Target: an elastic constant C13 of 19.34 GPa within 0.80 GPa, among 8 crystals of space group R-3m that contain tellurium. Each candidate is calculated in turn with PBEsol in VASP.

Each candidate's formation energy is already known from earlier calculations:

| candidate | formation energy (eV/atom) |
|---|---|
| BaSnTe2 | −0.959 |
| AgBiTe2 | −0.137 |
| LiBiTe2 | −0.520 |
| CsYTe2 | −1.400 |
| Sn2TeS | −0.358 |
| KLuTe2 | −1.310 |
| CdPb3Te4 | −0.342 |
| LiSbTe2 | −0.446 |

Earlier results for crystals of space group R-3m that contain tellurium show that a higher formation energy mostly goes with a higher elastic constant C13. This guides the choice of candidates.

1. The first candidate, LiSbTe2, gives 22.07 GPa.
2. The value is above the target, so the next candidate has a lower formation energy. This is LiBiTe2 (−0.520 eV/atom), which gives 21.66 GPa.
3. The result is too high, which points to a lower formation energy. The next candidate is therefore BaSnTe2, with a formation energy of −0.959 eV/atom, and it gives 31.68 GPa.
4. The result for BaSnTe2 runs against the rule of thumb, showing that more than formation energy matters. The search continues. Since the value is too high, we move to a lower formation energy and calculate CsYTe2 (−1.400 eV/atom), which yields 19.84 GPa.

Match found after four runs: this crystal meets 19.34 GPa within tolerance.